### Matching a chosen minimum direct gap within a set of crystals of space group Cm

We want to find, among 10 crystals of space group Cm, one with a minimum direct gap of 4.55 eV give or take 0.20 eV. Each candidate is calculated in turn using the unnamed plane-wave code with r2SCAN+D3(BJ)-ATM. Structure relaxation was done in an earlier step, using r2SCAN.

The following table gives the mean atomic mass of each candidate, known before the search starts.

```
candidate    mean atomic mass (u)
CuAg2C3S3N3                    38
AlInBAs3                       63
AlGaIn2P4                      56
AlInBP3                        41
Sc2SiGeO7                      28
Al2SiGeO7                      24
La2SiGeO7                      45
Zn4Cd2Te3S3                    80
Ga2SiGeO7                      32
In2SiGeO7                      40
```

Previous results for crystals of space group Cm show minimum direct gap mostly decreasing as mean atomic mass increases, so the candidates are chosen with that in mind.

For Ga2SiGeO7, the first candidate, we get 3.57 eV.

The result is below the target. Next is Al2SiGeO7, whose mean atomic mass is lower at 24 u, and it comes out at 4.55 eV.

That meets the target: Al2SiGeO7 gives 4.55 eV. The search took two runs.